## Selection of a crystal with a specified minimum optical phonon frequency from crystals of space group P3m1

The question addressed was which of 10 crystals of space group P3m1 attains a minimum optical phonon frequency of 17 cm⁻¹, within 3 cm⁻¹. The minimum optical phonon frequency was calculated successively for single candidates, using PET-OMat-S with UPET. The candidates are listed below together with their volume per atom, taken from earlier calculations.

```
candidate    volume per atom (Å³)
ZnCrSe2                    24.076
Mg3Zn2CdTe6                33.184
CoCuPdSn                   16.737
Co2NiMo2Si4                13.869
SiC2                        9.003
Mg6TeS5                    24.725
Ni4Cu5Sn3                  13.656
HgPbSeS                    33.682
InB2AsP2                   16.491
Zn4Hg4SeS7                 23.908
```

In earlier results for crystals of space group P3m1, candidates with a larger volume per atom mostly showed a lower minimum optical phonon frequency. The search is directed accordingly.

For CoCuPdSn, calculated first, the result was 98 cm⁻¹.

The value exceeds the target. Accordingly, Mg6TeS5, whose volume per atom is larger at 24.725 Å³, was calculated next and yielded 33 cm⁻¹.

A result above the target was obtained, so Mg3Zn2CdTe6 was selected, having a larger volume per atom of 33.184 Å³. The calculation gave 21 cm⁻¹.

Since the last result was too high, a candidate with a larger volume per atom was taken. For HgPbSeS (33.682 Å³), 17 cm⁻¹ was obtained.

This crystal meets the tolerance and is recorded as the result of the search, which required four runs.